### Tuning the strain normal to the plane of Si2Ge3Sn (Imm2) by biaxial strain in the (001) plane

At which biaxial strain in the (001) plane does the strain normal to the plane of Si2Ge3Sn (Imm2) come to 2.5 %, within 0.3 %? We answer this with MACE-MPA-0 calculations in MACE. Calculations are available only at -2.4, -1.2, +1.2 and +2.4 %.

A first run at +2.4 % returns −2.4 %. It is known that a crystal that is stretched in a plane usually gets thinner across it. As the result was too low, the search moved to +1.2 % and obtained −1.2 %. The linear estimate from the last two runs places the target near −2.5 %. We run at −2.4 %, the closest available setting, and obtain 2.7 %. The target of 2.5 % is thus met within the tolerance, and the search stops here.